Matching a wanted density within crystals of space group I222

I looked for a crystal among 10 crystals of space group I222 whose density is 5.619 g/cm³ to within 0.090 g/cm³, computing one at a time with PET-MAD-S 1.6 in UPET.

Known mean atomic mass of each candidate:

| candidate | mean atomic mass (u) |
|---|---|
| Au2SiPbS4 | 94.68 |
| GaInTe2 | 109.94 |
| GaInS2 | 62.17 |
| BaTiAg2Se4 | 89.60 |
| Na4NbSbAs4 | 60.63 |
| BaAg2SnSe4 | 98.46 |
| Na4TaSbAs4 | 69.44 |
| GaInSe2 | 85.62 |
| SrAu2SiS4 | 79.74 |
| Na4VSbAs4 | 56.44 |

Earlier results for crystals of space group I222 show that a higher mean atomic mass mostly goes with a higher density, which guides the choice here. First up: BaAg2SnSe4, giving 5.734 g/cm³. Since the value is too high, the next candidate is Au2SiPbS4, whose mean atomic mass is lower (94.68 u). Result: 6.495 g/cm³. The result of Au2SiPbS4 moved away from the target, so the mean atomic mass is only part of the picture. Since the value is too high, the next candidate is SrAu2SiS4, whose mean atomic mass is lower (79.74 u). Result: 5.597 g/cm³. It matches 5.619 g/cm³, which ends the search after three runs.